Which biaxial strain in the (001) plane gives ThSn3 (Cu3Au type) a volume per atom of 26.25 Å³, within 0.02 Å³? Runs with r2SCAN in the unnamed code settle the question. Calculations are available only at the following settings: -3, -2, -1 and 0 %.

The run at -1 % comes first and gives 26.54 Å³. The value so far is too high. Since stretching a crystal usually gives it more volume, the next run uses -2 %, which gives 26.46 Å³. Still short of the target, the next run goes further, to -3 %, and yields 26.25 Å³. The value falls inside the tolerance around the target, 26.25 Å³, and the search ends.